The minimum direct gap of RuSO (Pmn2_1) is to be brought to 1.365 eV, within 0.004 eV, by a suitable choice of biaxial strain in the (001) plane. The calculations use PBE in CP2K 2026.2. All structures used here had first been relaxed with PBEsol. The choice is limited to -1.6, -0.8, 0, +0.8 and +1.6 %, since these are the only settings at which runs can be made.

A first run is made at 0 %. It gives 1.423 eV. The value is too high, but one run alone does not show the direction. A run at -0.8 % follows and gives 1.398 eV. A linear estimate from the last two results places the target near -1.86 %, so the next run is at -1.6 %, the closest setting. It gives 1.366 eV. The result lies within the tolerance, and the search stops here.